## Finding the biaxial strain in the (100) plane that gives LuNi4P2 (P4_2/mnm) the wanted volume per atom

Using the unnamed code with r2SCAN, I searched for the biaxial strain in the (100) plane at which the volume per atom of LuNi4P2 (P4_2/mnm) comes to 12.330 Å³, within 0.020 Å³. The runs are limited to the following settings: -0.75, 0, +0.75 and +1.5 %.

The first calculation, at 0 %, gives 12.378 Å³.

The value so far is too high. Since stretching a crystal usually gives it more volume, the next run goes to -0.75 %, which gives 12.292 Å³. No setting hits the target. -0.75 % and 0 % are neighbours and their results bracket 12.330 Å³, yet both fall outside the tolerance. Best of the two is -0.75 % at 12.292 Å³. Interpolating linearly, the target would be reached near -0.42 %.